Picking a crystal with a given change in volume per atom from point defects in crystals that contain selenium

Which of these 13 point defects in crystals that contain selenium reaches a change in volume per atom of -0.970 % (within 0.100 %)? We check one candidate after another with HISS calculations in the unnamed plane-wave code.

For each candidate, the distance to the site's neighbours is already known from earlier calculations:

```json
[
  {"candidate": "Cu2ZnSnSe4", "crystal structure": "I-42m", "defect": "Pb-doped, cell of 40 atoms", "mean distance to neighbours (Å)": 2.6212},
  {"candidate": "CdSe", "crystal structure": "wurtzite", "defect": "Zn-doped, cell of 36 atoms", "mean distance to neighbours (Å)": 2.4848},
  {"candidate": "Zn3Hg2Se5", "crystal structure": "R3m", "defect": "Cd-doped, cell of 30 atoms", "mean distance to neighbours (Å)": 2.6387},
  {"candidate": "Zn3Cd2Se4S", "crystal structure": "R3m", "defect": "Mg-doped, cell of 40 atoms", "mean distance to neighbours (Å)": 2.4815},
  {"candidate": "Cu3AsSe4", "crystal structure": "I-42m", "defect": "Bi-doped, cell of 32 atoms", "mean distance to neighbours (Å)": 2.5939},
  {"candidate": "InCuSe2", "crystal structure": "I-42d", "defect": "10% Sb", "mean distance to neighbours (Å)": 2.7523},
  {"candidate": "InAgSe2", "crystal structure": "I-42d", "defect": "S-doped, cell of 40 atoms", "mean distance to neighbours (Å)": 2.5250},
  {"candidate": "SnPb3Se4", "crystal structure": "Pmn2_1", "defect": "Ge-doped, cell of 32 atoms", "mean distance to neighbours (Å)": 3.0108},
  {"candidate": "Sc2Se3", "crystal structure": "R-3", "defect": "Hf-doped, cell of 40 atoms", "mean distance to neighbours (Å)": 2.6953},
  {"candidate": "Cu3PSe4", "crystal structure": "Pmn2_1", "defect": "S-doped, cell of 32 atoms", "mean distance to neighbours (Å)": 2.2731},
  {"candidate": "MgSe", "crystal structure": "R3m", "defect": "P-doped, cell of 24 atoms", "mean distance to neighbours (Å)": 2.5671},
  {"candidate": "CuAgHgSiSe4", "crystal structure": "I-4", "defect": "Bi-doped, cell of 32 atoms", "mean distance to neighbours (Å)": 2.8322},
  {"candidate": "MgMnCr4Se8", "crystal structure": "F-43m", "defect": "Ti-doped, cell of 28 atoms", "mean distance to neighbours (Å)": 2.6117}
]
```

Among point defects in crystals that contain selenium, a larger distance to the site's neighbours has mostly gone together with a larger change in volume per atom in earlier results, which helps guide the choice here. We start with Cd-doped Zn3Hg2Se5, which gives 1.469 %. The result is above the target, so we move to a smaller distance to the site's neighbours and try S-doped Cu3PSe4, at 2.2731 Å. It gives -1.006 %. This is close enough to the target of -0.970 %, so the search ends with this crystal after two runs.